At which biaxial strain in the (10-10) plane does the band gap of Ti2GaCuO6 (R3) reach 2.036 eV, within 0.010 eV? Calculations with HSE06 in VASP 6.6.1 answer this. Before these calculations, the structures had been relaxed with another method, PBEsol. Calculations are available only at the following settings: -3.6, -2.4, -1.2 and 0 %.

The search begins at 0 %, where the result is 2.108 eV.

Since the first run already sat at one end of the range of settings and its value was too high, the remaining candidates all lie on one side of it. Of these, -1.2 % comes next, and it gives 2.035 eV. This is within the tolerance of the target, so the search ends here.